Picking from crystals of space group R-3m the crystal closest to a target density

Target: a density of 4.4 g/cm³, give or take 0.3 g/cm³. Candidates: 17 crystals of space group R-3m. Method: PBE in the unnamed code, one crystal per run. Known beforehand, the mean atomic mass of the candidates:

```
candidate   mean atomic mass (u)
Y2ScGaN4                   43.56
Ni3Sb                      74.46
Cs4NbBiI12                130.91
NaFeO2                     27.71
GaSn                       94.22
GaTlFe2Co4                 77.69
AlPd3Pb2                  126.77
GdYBi2                    166.03
Ag3Au3Sn2                 143.99
K4CrPtF12                  35.08
Ti6NbN7                    34.15
In6As                     109.12
MgZnO2                     30.42
Al3In2N5                   38.06
TlCuO2                     74.98
GdYP2                      77.03
CuAg3I4                   111.84
```

In earlier results for crystals of space group R-3m, mean atomic mass and density mostly rise together: a higher mean atomic mass, a higher density. That tells us where to look.

Ag3Au3Sn2 first. Its density is 12.1 g/cm³. Too high, so we go to a lower mean atomic mass: NaFeO2 (27.71 u), which gives 4.2 g/cm³. That matches the target of 4.4 g/cm³, so this crystal is the one, found after two runs.